Calculations at the PET-OMat-S level in UPET were used to locate the pressure at which Ti3GeC2 (P6_3/mmc) attains a mean nearest-neighbour distance of 2.2234 Å, to within 0.0008 Å. Runs can be carried out only at 0, 1.5, 3 and 4.5 GPa, with no intermediate settings.

We began at 1.5 GPa, which yields 2.2172 Å. So far the value is too low. It is known that pressure usually brings the atoms closer together, and the search therefore continues with 0 GPa, for which we obtain 2.2229 Å. With this result inside the tolerance, the search stops, having taken two runs in total.